We look for a crystal with a band gap of 3.737 eV, give or take 0.100 eV, among 11 crystals that contain oxygen. The band gap is computed for one candidate after another, with optB88-vdW in SIESTA 5.4.2. We already have the formation energy for all candidates from earlier calculations. Here they are:

```
candidate           formation energy (eV/atom)
LaScO3 (R-3c)                          -3.8971
Sr2TiNbO6 (P4/mmm)                     -3.4621
AgBiO3 (R-3)                           -0.6877
RhO2 (rutile)                          -1.0851
Ba2ZrPbO6 (I4/m)                       -2.8494
TiTaNbVO8 (Pmm2)                       -2.8455
LaY2ScO6 (Cm)                          -3.8355
Hf3TiO8 (I-42m)                        -3.7512
HfTi3O8 (I-42m)                        -3.4767
BaSrZr2O6 (Fm-3m)                      -3.7220
NbInO4 (P-4m2)                         -2.4092
```

Past results for crystals that contain oxygen point the way: a higher formation energy has mostly come with a smaller band gap, and the choice follows from that.

We start with HfTi3O8, which gives a band gap of 2.475 eV. Too low a value calls for a lower formation energy. The candidate LaScO3, with -3.8971 eV/atom, is calculated next and gives 4.017 eV. From a straight line through the last two results, the target lies at a formation energy of about -3.8208 eV/atom. The best match left is LaY2ScO6, with -3.8355 eV/atom, and it gives 3.712 eV. This crystal meets the requirement, which finishes the search after three runs.